Here the question is which of 12 films with (110) faces reaches an electron affinity of 5.169 eV, give or take 0.100 eV. The electron affinity is computed for one candidate at a time, with PBEsol in VASP. Earlier calculations provide the band gap of all candidates, listed here.

```
candidate       crystal structure             film  band gap (eV)
GaCuS2(110)                 I-42d            5.6 Å           0.91
CsLi2Cl3(110)                Cmcm           21.9 Å           5.33
Zn2SiO4(110)                I-42d            7.5 Å           2.34
In2Se3(110)                  Imm2            3.9 Å           1.72
Hg2TeSe(110)               Pmc2_1            3.9 Å           0.91
SiO2(110)                   I-42d            7.1 Å           3.60
InAgS2(110)                 I-42d            4.1 Å           2.03
CsTlICl(110)                 P4mm            6.8 Å           3.25
Cs2NaFeF6(110)              Fm-3m           12.3 Å           0.89
C(110)                    diamond  7.5 Å, H-capped           2.18
In2AsP(110)                 I-42d            6.3 Å           0.44
GaAlP2(110)                 I-42d            5.8 Å           0.39
```

We can use a trend from earlier results for films with (110) faces: those with a larger band gap mostly show a smaller electron affinity. The search begins with InAgS2(110), for which the electron affinity is 4.053 eV. The result lies below the target, so we pick GaCuS2(110), whose band gap of 0.91 eV is smaller. Its result is 4.591 eV. Because the last result is too low, the next choice is GaAlP2(110), a crystal with a smaller band gap (0.39 eV). It gives 5.172 eV. This crystal therefore meets the target of 5.169 eV, and the search is complete.